Setting the mean nearest-neighbour distance of Ge3N4 (P6_3/m) by adjustment of the strain along [0001] under uniaxial stress

For Ge3N4 (P6_3/m), the aim is a mean nearest-neighbour distance of 1.8363 Å, within 0.0003 Å, and the quantity to be varied is the strain along [0001] under uniaxial stress. The calculations were carried out at the r2SCAN level in the unnamed code. Calculations are, however, available only at -1.6, -0.8, 0, +0.8 and +1.6 %, so the answer must be drawn from these settings alone.

We begin at 0 %, which gives 1.8338 Å. +1.6 % is the setting taken next. The reasoning is straightforward: the value is at present too low, and stretching a crystal usually moves its atoms apart. At +1.6 % the calculation gives 1.8370 Å. Since 0 % and +1.6 % bracket the target, +0.8 %, lying between them, is tried next and yields 1.8363 Å. The target of 1.8363 Å is thereby met to within the tolerance, and the search stops here.